At which biaxial strain in the (010) plane does the volume per atom of Cu2AuPd6Sn3 (Pmmm) reach 15.757 Å³, within 0.010 Å³? HSE06 calculations in the unnamed plane-wave code answer this. Calculations are limited to the settings -2.25, -1.5, -0.75 and 0 %.

We start at 0 % and obtain 15.889 Å³. The current result is too high. Because stretching a crystal usually gives it more volume, the step goes to −0.75 %. It gives 15.822 Å³. The linear estimate from the last two runs is about −1.48 %, so the next run is at −1.5 %, the closest available setting: 15.761 Å³. The result is close enough to 15.757 Å³, and the search ends here.